Which biaxial strain in the (001) plane gives AlIn3N4 (Pm) a density of 6.39 g/cm³, within 0.02 g/cm³? This is found by calculation, with PET-OMAD-S in UPET 0.3.1. Calculations are limited to -3, -1.5, 0, +1.5 and +3 %.

The first run, at 0 %, gives 6.28 g/cm³. So far the result is too low. It is known that stretching a crystal usually lowers its density. The search therefore moves to −1.5 %, which gives 6.40 g/cm³. This lies close enough to the target of 6.39 g/cm³, and the search stops after two runs. By interpolation, the setting for exactly 6.39 g/cm³ is about −1.37 %.